One by one, 11 crystals of two elements are calculated with r2SCAN+rVV10 in the unnamed plane-wave code, with the goal of finding an elastic constant C12 of 56.69 GPa within 5.00 GPa.

Earlier calculations give the formation energy of each candidate, as listed in the following table.

```
candidate           formation energy (eV/atom)
BN (P-6m2)                              -1.410
In2S3 (R-3c)                            -0.833
ZrC (rock salt)                         -1.077
InGe (zinc blende)                       0.277
Al2O3 (R-3c)                            -3.375
FeCo (CsCl type)                        -0.232
SiGe (zinc blende)                       0.013
TaC (rock salt)                         -0.756
Al2S3 (R-3c)                            -1.304
MoSe2 (P6_3/mmc)                        -0.756
PtGe (zinc blende)                      -0.138
```

Earlier results give a useful pointer here: among crystals of two elements, those with a higher formation energy tend, in most cases, to have a lower elastic constant C12.

1. The search starts with FeCo, whose elastic constant C12 is found to be 149.63 GPa.
2. This is too high, so a crystal with a higher formation energy is chosen next: InGe, with a formation energy of 0.277 eV/atom. It gives 49.86 GPa.
3. A linear estimate from the last two results suggests a formation energy near 0.242 eV/atom. The closest remaining candidate is SiGe, with 0.013 eV/atom, which yields 54.40 GPa.

The search thus ends with this crystal, which matches the target of 56.69 GPa within the tolerance. In total it took three runs.